The aim is to find the shear strain ε_xy at which the minimum direct gap of GaP (zinc blende) equals 1.65 eV to within 0.01 eV. I use PBEsol calculations carried out with the unnamed code. For this question I was limited to 0, +0.29, +0.57, +0.86, +1.14, +1.43, +1.71 and +2 %.

I begin at 0 %, where I find 1.80 eV. My first result, obtained at one limit of the settings, exceeded the target. With only one direction left to explore, I ran +0.86 % next and obtained 1.72 eV. A linear estimate from the last two points gives about +1.61 %. I therefore run at +1.71 %, the nearest available setting, and get 1.61 eV. Following a straight line through the last two runs, the target should lie near +1.40 %. The nearest available setting, +1.43 %, gives 1.65 eV. The result agrees with 1.65 eV within the tolerance, which concluded the search. In total I made four runs.